Search over pressure for a chosen mean nearest-neighbour distance of Al2Cu2Ag2Au3 (P3m1)

Question: at which pressure does the mean nearest-neighbour distance of Al2Cu2Ag2Au3 (P3m1) reach 2.628 Å, within 0.002 Å? Answered with PBEsol calculations in VASP 6.6.1. Calculations can be done at 0, 1.5, 3, 4.5 and 6 GPa only.

First run at 6 GPa: 2.595 Å.

So far the result is too low. Because pressure usually brings the atoms closer together, the search moves to 4.5 GPa. The result there is 2.603 Å.

From a linear estimate, the target lies at about -0.2 GPa. Running the nearest setting, 0 GPa: 2.628 Å.

This meets the target within the tolerance, and no further runs are needed.